### Selecting among crystals of space group C222 that contain nickel by longitudinal speed of sound

The question is which of 9 crystals of space group C222 that contain nickel has a longitudinal speed of sound of 5.9 km/s, within 0.1 km/s. The longitudinal speed of sound is calculated with MACE-MPA-0 in MACE 0.3.16, for one candidate at a time. The following table collects known values. It lists the mean nearest-neighbour distance of each candidate, as found in earlier calculations.

| candidate | mean nearest-neighbour distance (Å) |
|---|---|
| Hf2CoNi3Si4 | 2.3794 |
| NiAuSn8 | 2.7521 |
| Al8NiRhIr2 | 2.5207 |
| In8NiAu | 2.7372 |
| Al8NiAgIr2 | 2.5446 |
| MnFe2Ni5 | 2.4929 |
| Al8CoNiIr2 | 2.5013 |
| ZrHfCo2Ni2Si4 | 2.3825 |
| CoNiSn8 | 2.7014 |

Earlier work on crystals of space group C222 that contain nickel gives a rule. A larger mean nearest-neighbour distance mostly means a lower longitudinal speed of sound. The search follows this rule.

The search starts with ZrHfCo2Ni2Si4. It gives 6.2 km/s. This is too high. So the next candidate should have a larger mean nearest-neighbour distance. It is MnFe2Ni5, with a mean nearest-neighbour distance of 2.4929 Å. It gives 5.9 km/s. That matches the target. No further crystal needs to be checked.